Here, 14 crystals that contain oxygen are candidates for a density of 5.19 g/cm³, with a tolerance of 0.10 g/cm³. Their densities are calculated singly with PBE, run in CP2K, until one fits.

As a guide, the following table gives the mean atomic mass of each crystal, already known.

```
candidate         mean atomic mass (u)
Sr2TiPbO6 (I4/m)                    53
ZrWO5 (Pmn2_1)                      51
CdSnO3 (R-3)                        56
Zr3HfO8 (P2)                        48
K2Al2SO3 (R-3m)                     27
TiSi3O8 (C2/m)                      22
LuYO3 (R-3c)                        62
YScAl2O6 (P-3m1)                    28
ZnGeO3 (R-3)                        37
YScSi2O7 (C2)                       27
SrTaSbO6 (F-43m)                    54
HfGe3O8 (Immm)                      44
YAlO3 (Imma)                        33
Al2SiO5 (Pnma)                      20
```

In crystals that contain oxygen, as earlier calculations show, a higher mean atomic mass mostly coincides with a higher density. The search takes this tendency as its guide.

Beginning with K2Al2SO3, the density is found to be 2.20 g/cm³.

Too low, then. Moving to a higher mean atomic mass leads to SrTaSbO6 (54 u), for which the calculation returns 6.37 g/cm³.

Too high, then. Moving to a lower mean atomic mass leads to HfGe3O8 (44 u), for which the calculation returns 6.80 g/cm³.

The outcome for HfGe3O8 runs against the rule of thumb and takes the value away from the target. Other factors besides the mean atomic mass must play a part, and the search continues. Since the value is too high, the next candidate should have a lower mean atomic mass. YScAl2O6, with 28 u, gives 4.17 g/cm³.

Linear estimation gives a mean atomic mass of about 34 u for the target. Among the candidates left, YAlO3 lies nearest at 33 u, and its result is 5.24 g/cm³.

This crystal fulfils the requirement, and no further candidates need to be examined.